Which of these 12 films with (010) faces has an ionisation energy of 4.8 eV, within 0.1 eV? We find out by calculating ionisation energy for one candidate after another with HSE06@PBE in GPAW. The geometries come from an earlier relaxation with PBEsol. From earlier calculations we already know the band gap for every candidate. The table lists them.

```
candidate          crystal structure              film  band gap (eV)
GaAgTeSe(010)                     Cc             4.3 Å          2.864
RbBSe3(010)                   P2_1/c            18.4 Å          2.564
SiGe(010)                       Imm2   5.9 Å, H-capped          2.101
LiC(010)                        Immm            21.7 Å          3.989
SiSn(010)                       Amm2  16.9 Å, H-capped          1.305
SiGe5(010)                      Imm2  18.0 Å, H-capped          1.175
ZnBe2CdTe3Se(010)                 Cm             6.2 Å          2.338
Sr3As4(010)                     Fdd2             4.4 Å          1.673
Al3InAs4(010)                     Cm             6.1 Å          0.916
B4PN3(010)                        Cm             6.8 Å          3.180
BaSnS2(010)                   P2_1/c            12.0 Å          2.407
CaPbF4(010)                   P2_1/m             3.8 Å          6.485
```

So to pick the next candidate, we lean on what earlier results show for films with (010) faces: those with a larger band gap mostly have a higher ionisation energy.

Starting with GaAgTeSe(010), the result is 6.3 eV. The value being too high, the search turns to SiGe5(010), which has a smaller band gap (1.175 eV). Its calculated value is 4.6 eV. From a straight line through the last two results, the target sits at about 1.374 eV in band gap. Nearest of the remaining candidates is SiSn(010) (1.305 eV), which gives 4.8 eV. This crystal fits, and the search ends after three runs.